The volume per atom of Al3NiW (I4mm) as the pressure is varied

This section finds the pressure that gives Al3NiW (I4mm) a volume per atom of 13.336 Å³, within 0.040 Å³. All runs used SevenNet-l3i5 as implemented in SevenNet 0.13.0. Only 0, 2.5, 5, 7.5 and 10 GPa are available as settings for the runs.

Starting at 0 GPa, we obtain 13.939 Å³. The current result is too high. Because pressure lowers the volume per atom, the search moved to 2.5 GPa, which gave 13.705 Å³. The linear estimate is 6.4 GPa. The nearest setting we can use is 7.5 GPa. It gives 13.319 Å³. This meets the target within the tolerance. The search required three runs.